## Screening phosphorus-doped crystals for a target substitution energy

Out of 9 phosphorus-doped crystals, we want the one with a substitution energy of 2.849 eV, within 0.100 eV. Calculations use PBEsol in VASP and treat one candidate at a time.

The change in volume per atom of every candidate is already known from previous calculations. The values are collected here:

```
candidate   crystal structure                                                                defect  change in volume (%)
CuO                  P4_2/mmc                                             P-doped, cell of 32 atoms                   3.3
CdSn2Te2Se               P3m1                                             P-doped, cell of 24 atoms                  -1.7
SrPd3O4                 Pm-3n                                             P-doped, cell of 32 atoms                   3.4
Te2S                       C2                                             P-doped, cell of 24 atoms                  -3.0
HfNbC2                  P-6m2                                             P-doped, cell of 36 atoms                   2.5
NaLiFe2As2               P4mm                                             P-doped, cell of 24 atoms                  -1.4
MgCd2SeS2                  Cm  P-doped, −2.4% biaxial strain in the (11-20) plane, cell of 24 atoms                   0.3
BaSi2                    Pnma                                             P-doped, cell of 24 atoms                  -0.8
Ca4BiAs                  I4mm                                             P-doped, cell of 30 atoms                  -0.6
```

Earlier results for phosphorus-doped crystals show that those with a larger change in volume per atom mostly have a higher substitution energy. We use this to decide which candidate to try next. Our first candidate, P-doped CdSn2Te2Se, gives 1.153 eV. The result is below target, so P-doped HfNbC2, with a larger change in volume per atom of 2.5 %, is next. It gives 0.443 eV. For P-doped HfNbC2 the rule of thumb fails, since its result lies further from the target. Other factors besides the change in volume per atom matter, and the search continues. With the value too low, the next choice is P-doped SrPd3O4, which has a larger change in volume per atom of 3.4 % and gives 2.783 eV. This is the crystal that meets the target of 2.849 eV, so the search is complete.